**Films that contain scandium: selection by minimum direct gap**

Candidates are drawn from 11 films that contain scandium, and for each in turn the minimum direct gap is calculated with PBE in VASP 6.6.1. The aim is a value of 0.9 eV, within 0.1 eV.

The following table gives, for each candidate, the mean nearest-neighbour distance as found in earlier calculations.

| candidate | crystal structure | film | mean nearest-neighbour distance (Å) |
|---|---|---|---|
| ScInN2(10-10) | R-3m | 3.8 Å | 2.138 |
| Sc3InN4(010) | C2/m | 8.1 Å | 2.157 |
| Sc2AlN3(001) | C2/m | 17.7 Å | 2.094 |
| Sc2GaN3(10-10) | P-3m1 | 8.2 Å | 2.035 |
| YSc2N3(010) | Immm | 7.0 Å | 2.262 |
| ScNbO4(001) | I4_1/a | 8.0 Å | 1.914 |
| YScInN3(010) | Imm2 | 7.1 Å | 2.297 |
| Sc3In2N5(110) | I4/mmm | 4.6 Å | 2.186 |
| ScAl2GaO6(0001) | – | 9 Å, Sc at the surface | 1.893 |
| ScGaN2(11-20) | P3m1 | 6.8 Å | 1.945 |
| ScTaO4(001) | P2/c | 10.3 Å | 1.942 |

Earlier results for films that contain scandium show that those with a larger mean nearest-neighbour distance mostly have a smaller minimum direct gap. This guides the choice of candidate.

The first calculation, for ScTaO4(001), yields 3.3 eV. The result exceeds the target. The next candidate is therefore YSc2N3(010), whose mean nearest-neighbour distance is larger at 2.262 Å, and it yields 0.2 eV. The straight line through the two most recent results meets the target at a mean nearest-neighbour distance of about 2.190 Å. Nearest of the rest is Sc3In2N5(110), at 2.186 Å, with a result of 0.5 eV. A linear estimate from the last two results places the target near a mean nearest-neighbour distance of 2.085 Å. The closest remaining candidate is Sc2AlN3(001), at 2.094 Å, which yields 0.9 eV. This crystal meets the target within the tolerance and is the one sought, found after four runs.